**Tuning the volume per atom of CsPbBr3 (cubic perovskite) by share of Cs replaced by Rb**

To find the share of Cs replaced by Rb that brings the volume per atom of CsPbBr3 (cubic perovskite) to 42.04 Å³ (within 0.02 Å³), a series of HSE06 calculations was run in VASP. Runs are available only at 0, 25, 50, 75 and 100 %.

First, at 25 %: 42.26 Å³. Too high. With only one point the direction is unclear, so 50 % was tried next, giving 42.15 Å³. The next setting comes from a straight line through the last two runs, which hits the target at roughly 75 %. Nearest available is 75 %, with 42.05 Å³. The result meets the target (42.04 Å³) within tolerance. Search complete.

For reference, the runs are tabulated here in the sequence in which they were carried out.

| share replaced (%) | volume per atom (Å³) |
|---|---|
| 25 | 42.26 |
| 50 | 42.15 |
| 75 | 42.05 |